Computational screening of crystals of space group R3m by band gap

We seek, among 15 crystals of space group R3m, a crystal whose band gap equals 2.103 eV to within 0.100 eV. Each candidate is computed in turn with HSEsol in VASP. The structures used here come from relaxations with PBEsol. Below, the candidates are listed with their known mean atomic mass.

```
candidate,mean atomic mass (u)
ZnPb4Te4Se,148.36
In4SbAs2P,95.23
CaTiO3,27.19
Zn3Hg2Se3S2,89.84
ScInN2,46.95
Cd3Hg2Se3S2,103.94
Hg2TeS,140.21
YCuSO,50.13
ZnHgTeSe,118.14
ZnCdTe2,108.25
MgSnN2,42.76
MgGeN2,31.24
AlInP2,50.94
Al2CS,24.51
MgSiN2,20.10
```

Within crystals of space group R3m, previous results link a higher mean atomic mass mostly to a smaller band gap. The next candidate is chosen with this in mind. The first candidate, ScInN2, gives a band gap of 2.261 eV. Next is YCuSO, whose mean atomic mass of 50.13 u is higher. Its result is 2.127 eV. Matching the target of 2.103 eV, this crystal is the one sought, found after two runs.